### Target surface energy for TiNiGe (Pnma): search over the thickness of a film with (001) faces

We search for the thickness of a film with (001) faces that brings the surface energy of TiNiGe (Pnma) to 2.627 J/m² ± 0.003 J/m². All runs use PBEsol in VASP 6.6.1. Only the settings 3.5, 7.1, 10.6 and 14.1 Å can be used.

At 3.5 Å, the first run gives 2.253 J/m². The starting setting was at the edge of the range, and its value is too low. So the search can only move one way. Next is 7.1 Å, with a result of 2.577 J/m².

The direction was right, the step too short. We continue to 10.6 Å and get 2.619 J/m². That moved toward the target but fell short. At 14.1 Å, further on, the result is 2.627 J/m². This lies within the tolerance. The search stops here, after four runs.

The following table gives every run in sequence.

| thickness (Å) | surface energy (J/m²) |
|---|---|
| 3.5 | 2.253 |
| 7.1 | 2.577 |
| 10.6 | 2.619 |
| 14.1 | 2.627 |